A wanted electron affinity within a set of single layers

Using SIESTA 5.4.2 with AM05, we calculate the electron affinity of one candidate at a time until one of the 11 single layers comes within 0.100 eV of 2.206 eV. Earlier calculations provide the band gap for all candidates, listed here.

```
candidate    band gap (eV)
Hg2WO4               2.340
ZnCd3Cl8             4.303
AgBiP2Se6            1.362
MgBr2                5.145
TiCdBr6              1.460
ZnCl2                4.954
TiCdCl6              2.034
GaIn5Te2Se4          1.405
CrCl3                1.626
GeS                  1.348
MgCl2                6.312
```

We can use what is known about single layers. In earlier results, those with a larger band gap mostly had a smaller electron affinity, and we choose the next candidate accordingly.

We begin with MgCl2, which gives 1.925 eV. That is too low, so we turn to a crystal with a smaller band gap: MgBr2, with 5.145 eV. It gives 2.202 eV. This crystal is the one we were looking for, since its result lies within the tolerance of the target.